Aim of this series: pick out, from 14 crystals of space group Cm, a crystal with a minimum direct gap of 1.615 eV within 0.050 eV, calculating one candidate at a time with r2SCAN+D3(BJ) in GPAW. The table below records the volume per atom of the candidates, taken from earlier calculations.

| candidate | volume per atom (Å³) |
|---|---|
| GeSnBi4Se8 | 27.980 |
| GaIn3S4 | 25.048 |
| Ga4TeSe3 | 26.044 |
| W2Mo2Se3S5 | 18.836 |
| Sc2Te2S | 26.565 |
| Mo2SeS3 | 18.434 |
| Ga4As3P | 21.979 |
| MgSn5O6 | 16.880 |
| AlIn3P4 | 23.976 |
| Ga2In2SeS3 | 24.661 |
| Ga4SeS3 | 22.413 |
| WMoSe4 | 20.454 |
| Hf2SeS3 | 22.989 |
| In5BiTe9 | 32.179 |

Earlier results for crystals of space group Cm showed that those with a larger volume per atom mostly had a smaller minimum direct gap. This guided the choice of candidates.

A first calculation on Hf2SeS3 gave a minimum direct gap of 1.206 eV.

Since the value was too low, the next candidate needed a smaller volume per atom. W2Mo2Se3S5, at 18.836 Å³, was run and gave 1.641 eV.

That matched the target of 1.615 eV within the tolerance, and the search among crystals stopped here.